**Setting the distance to the site's neighbours of InCuTe2 (I-42d) through the share of Te replaced by Bi**

Which share of Te replaced by Bi brings the distance to the site's neighbours of InCuTe2 (I-42d) to 2.7463 Å? We accept anything within 0.0030 Å. To find out, we run PBEsol in the unnamed code. The catch is that runs exist for 0, 5, 12.5 and 25 % and for nothing in between.

We start at 0 %. The result is 2.6843 Å.

At the extreme setting used first, the computed value is too low. The remaining settings lie on a single side, and 12.5 % is taken next. It gives 2.7304 Å.

That step went the right way, but not far enough. So we go further, to 25 %. It gives 2.7471 Å.

This meets the target 2.7463 Å within the tolerance. No more runs are needed.